TaW12Mo (P-1): finding the right strain along [010] under uniaxial stress for a target density

So for TaW12Mo (P-1), we're looking for the strain along [010] under uniaxial stress where the density comes out at 17.444 g/cm³, within 0.010 g/cm³. The runs are GFN1-xTB, done in tblite. The choices are 0, +1, +2 and +3 %. Those are the only settings we can run.

First run: 0 %. Result: 17.507 g/cm³. The last value was too high. We know stretching a crystal usually lowers its density. That tells us the side to search. +1 % is next, and it gives 17.439 g/cm³. That is close enough to 17.444 g/cm³. The search is done after two runs.